# Searching crystals that contain germanium for a wanted density

Question: which of the 9 crystals that contain germanium reaches a density of 3.0 g/cm³, within 0.3 g/cm³? It is answered by calculating one candidate at a time with PBE in GPAW. The mean atomic mass of each candidate is already known:

| candidate | mean atomic mass (u) |
|---|---|
| Sr3GeSe (P3m1) | 82.9 |
| Co2SiGe (Pmc2_1) | 54.6 |
| RuWGe2 (Heusler) | 107.5 |
| Si3Ge (R3) | 39.2 |
| CaGe2 (R-3m) | 61.8 |
| Hf2SiGe (Pmmm) | 114.4 |
| CoGe (C2/m) | 65.8 |
| Si5Ge (Pmma) | 35.5 |
| PdPtGe2 (P2_1/c) | 111.7 |

Among crystals that contain germanium, a higher mean atomic mass has mostly gone with a higher density in earlier results, so the search uses this as a guide.

First comes Co2SiGe. Its density is 7.3 g/cm³. Above the target: a lower mean atomic mass is needed, and Si5Ge, at 35.5 u, gives 2.8 g/cm³. Since this result meets the target within the tolerance, this crystal is the answer.